At which strain along [100] under uniaxial stress does the mean nearest-neighbour distance of ZrHf2TiO8 (I-42m) reach 1.9696 Å, within 0.0005 Å? This is answered by calculations with PET-OMAD-S in UPET. Calculations are available only at the following settings: -1.6, -0.8, 0, +0.8 and +1.6 %.

Starting at 0 %, the calculation gives 1.9678 Å. So far the value is too low. It is known that stretching a crystal usually moves its atoms apart. The search therefore moves to +0.8 %, with the result 1.9682 Å. The value moved toward the target without reaching it, so we continue to +1.6 %. The result is 1.9698 Å. Since this value is within the tolerance, no further run is needed. In total, the search took three runs.

The following table gives the runs in the sequence in which they were carried out.

```
strain (%)  mean nearest-neighbour distance (Å)
0                                        1.9678
0.8                                      1.9682
1.6                                      1.9698
```